At what biaxial strain in the (0001) plane does BiTe (P-3m1) get a density of 8.23 g/cm³, within 0.01 g/cm³? Calculations with PBE+D3(BJ) in GPAW answer that. Keep in mind that calculations could only be done for 0, +0.8, +1.6 and +2.4 %.

A first run at 0 % yields 8.35 g/cm³.

Given that stretching a crystal usually lowers its density and that the result is too high, +1.6 % is next. That run returned 8.23 g/cm³.

That is within tolerance of the target, so the search stops here.